# The formation energy of LiAlO2 (P4_12_12) as a function of share of Li replaced by Na

To pin down the share of Li replaced by Na at which LiAlO2 (P4_12_12) had a formation energy of -2.69 eV/atom, within 0.01 eV/atom, a series of PBEsol runs was made in VASP 6.6.1. Only a fixed set of settings was available for the simulations: 0, 25, 50, 75 and 100 %.

The initial run was made at 75 % and gave -2.65 eV/atom. Too high, and with only one point the direction was unknown. A second run at 25 % gave -2.73 eV/atom. The last two runs, joined by a straight line, pointed to roughly 50 %. At 50 %, the closest setting on offer, the result was -2.69 eV/atom. That settled it. The result lay within the tolerance, and three runs had been enough.

The following table gathers the runs described so far, from first to last.

| share replaced (%) | formation energy (eV/atom) |
|---|---|
| 75 | -2.65 |
| 25 | -2.73 |
| 50 | -2.69 |